# Tuning the band gap of Ta3NbO10 (Cm) by biaxial strain in the (001) plane

At what biaxial strain in the (001) plane does Ta3NbO10 (Cm) have a band gap of 3.7 eV, within 0.1 eV? Calculations with HSE06 in VASP answer this. Runs exist for -1.6, -0.8, 0, +0.8 and +1.6 % only.

Starting at +0.8 % yields 3.3 eV. Since one run cannot show the direction, a second is made at -0.8 % after this low value. It returns 3.5 eV. The last two runs, joined by a straight line, point to roughly -2.40 %. -1.6 % is the closest setting available and yields 3.7 eV. With that, the result lies within the tolerance, and the search stops after three runs.